At which biaxial strain in the (0001) plane does the strain normal to the plane of GaS (R-3m) reach -0.70 %, within 0.10 %? Calculations with LDA in the unnamed plane-wave code answer this. Only the settings -2.4, -1.2, +1.2 and +2.4 % are available for a run, and the search stays within them.

We start at +2.4 % and obtain -1.49 %. The current result is too low. Since a crystal that is stretched in a plane usually gets thinner across it, the next run moves to -1.2 %, which gives 0.70 %. Drawing a straight line through the last two results, we expect the target at about +1.1 %. The closest setting we can use is +1.2 %, which yields -0.72 %. This lies within the tolerance, so the search stops after three runs.